**Finding the pressure that gives NaLiTa2Ge2O10 (C2) a chosen lattice parameter c**

The target is a lattice parameter c of 7.27 Å for NaLiTa2Ge2O10 (C2), with a tolerance of 0.01 Å. Runs with PBEsol in VASP are made at different values of the pressure until it is met. The accessible settings are limited to 0, 2, 4 and 8 GPa.

The search begins at 0 GPa, which yields 7.38 Å.

The value so far is too high. It is known that pressure usually shortens the lattice parameters. The next run therefore uses 4 GPa, which gives 7.27 Å. With this value the target is reached within the tolerance. The search is complete.